### Searching crystals of space group P-31m for a chosen elastic constant C12

Among 10 crystals of space group P-31m, one with an elastic constant C12 of 184.5 GPa is sought. The tolerance is 5.0 GPa. Calculations run one by one with UPET 0.3.1 and PET-OMat-S. The volume per atom of every candidate is known from earlier calculations. It is listed below.

```
candidate  volume per atom (Å³)
CuAuSn2                   21.75
SrNi2O6                   12.57
SrPd2O6                   14.30
Nb6C5N                    11.30
SrAs2O6                   12.98
ZrW5N6                    10.52
Zr10Pb7                   23.86
CaCo2O6                   11.52
Zr10Ge7                   19.67
CrP2O6                     9.40
```

This search draws on earlier results for crystals of space group P-31m. In those, the elastic constant C12 was mostly lower when the volume per atom was larger. The next candidate is chosen accordingly.

The first candidate is Zr10Pb7. Its elastic constant C12 comes out as 63.5 GPa. This is below the target. The next candidate should have a smaller volume per atom. The choice is SrPd2O6 (14.30 Å³), which gives 89.4 GPa. The target is higher. Hence CrP2O6 is tried, whose volume per atom is smaller at 9.40 Å³. Its value is 181.6 GPa. The crystal matches the target within the tolerance. No further candidates are needed.